**Selection of a crystal by minimum direct gap from crystals that contain zinc**

Which of 10 crystals that contain zinc has a minimum direct gap of 0.92 eV within 0.10 eV is determined by r2SCAN calculations in VASP 6.6.1, one candidate at a time.

The table lists the mean nearest-neighbour distance of the candidates, taken from earlier calculations.

```
candidate	mean nearest-neighbour distance (Å)
Na2ZnSiO4 (C222_1)	1.834
ZnHgS2 (Cm)	2.389
Zn3BeS4 (P3m1)	2.247
LaScZnO4 (I4mm)	1.980
Mg2ZnCd2Te5 (R3m)	2.760
K4ZnBi2 (C222_1)	3.168
ZrZnCu2Se3S (P1)	2.362
Zn5Te4Se (I-4m2)	2.597
LiZnF3 (Pnma)	1.940
Zn3Be2Se4S (R3m)	2.301
```

Earlier results for crystals that contain zinc show that those with a larger mean nearest-neighbour distance mostly have a smaller minimum direct gap, which guides the choice.

The first candidate is Zn3Be2Se4S, with a minimum direct gap of 2.64 eV.

Too high, so we move to a larger mean nearest-neighbour distance: Mg2ZnCd2Te5, with 2.760 Å, gives 1.55 eV.

A straight line through the last two points meets the target at a mean nearest-neighbour distance of about 3.025 Å, so K4ZnBi2 (3.168 Å) is next. It gives 0.88 eV.

The result is within tolerance, and the search ends with this crystal after three runs.